I search for the pressure that gives Ta2NbCo9 (P4/mmm) a density of 11.930 g/cm³, within 0.040 g/cm³. The runs use PBE in CP2K 2026.2. The available runs cover 0, 5, 10 and 15 GPa, with nothing in between.

The first result, at 10 GPa, is 11.861 g/cm³.

The value so far is too low. Since pressure raises the density, I move to 15 GPa, which gives 12.055 g/cm³.

Although 11.930 g/cm³ falls between the results for the neighbouring settings 10 GPa and 15 GPa, neither of them comes within the tolerance, so the search ends without a match. Of the two, 10 GPa comes closest with 11.861 g/cm³, and interpolating linearly between them puts the target near 11.8 GPa.